Here we have 12 films with (100) faces, and we want the one whose ionisation energy is 4.183 eV, give or take 0.100 eV. The ionisation energy of each candidate gets calculated with HISS in the unnamed code, one after the other. Just so it's clear where the structures come from, they had been relaxed with HSE06 beforehand, not with the method used for these values.

From earlier calculations we already know the band gap of each candidate:

```
candidate        crystal structure    film  band gap (eV)
ZnP2(100)                   Pna2_1  18.4 Å          2.444
Pb3O4(100)                    Pbam  10.2 Å          2.787
Sr2MgSb2(100)               Cmc2_1   7.1 Å          0.885
Sn2Te5(100)                   C2/m  17.5 Å          1.398
TeO2(100)               P2_12_12_1  10.7 Å          4.506
Cd3Hg2SeS4(100)              I-4m2   8.3 Å          2.122
Sr2TiO4(100)                I4/mmm   5.8 Å          3.893
BeAg2SnS4(100)                 I-4   8.4 Å          2.753
Ga2O3(100)                    Pbcn   3.7 Å          4.454
Ba2HfSe4(100)               I4/mmm  10.2 Å          2.284
Cd2SiSnP4(100)                 I-4  14.4 Å          1.799
Ag2GeTeS2(100)                Imm2   4.1 Å          2.683
```

Here is what guides the choice: among films with (100) faces, a larger band gap mostly goes with a higher ionisation energy, going by earlier results.

1. Starting with Sn2Te5(100), we get an ionisation energy of 5.153 eV.
2. The value is too high. A crystal with a smaller band gap is taken next, Sr2MgSb2(100) (0.885 eV), and gives 4.121 eV.

That matches 4.183 eV, so the search ends here after two runs.